We searched 13 crystals of three elements for a mean nearest-neighbour distance of 3.358 Å within 0.050 Å, calculating one candidate at a time with r2SCAN in the unnamed code. Known values of the mean atomic mass for the candidates:

```
candidate	structure	mean atomic mass (u)
ZrCuGe2	P4/nmm	75.01
TiP2O7	P2_1	22.18
BAsO4	I-4	24.95
ScAl3C3	P6_3/mmc	23.13
TiNbB2	Amm2	40.60
Ge3SnS8	C2	49.42
Ag2AuSb	P-3m1	133.62
Tl4Bi3Sb	I4/mmm	195.78
Ti2SiGe	P2/m	49.11
ZrWN2	P-3m1	75.77
AgBF4	Cmcm	32.45
Si2GeC	P3m1	35.20
YNi2Ge2	I4/mmm	70.31
```

Among crystals of three elements, a higher mean atomic mass has mostly gone with a larger mean nearest-neighbour distance in earlier results. The choice follows this.

The search begins with YNi2Ge2, at 2.494 Å.

Since the value is too low, we pick Ag2AuSb with its higher mean atomic mass (133.62 u) and obtain 2.881 Å.

Below the target, hence Tl4Bi3Sb next, whose mean atomic mass of 195.78 u is higher. Result: 3.387 Å.

The result is within tolerance, so this is the crystal sought, and the search ends after three runs.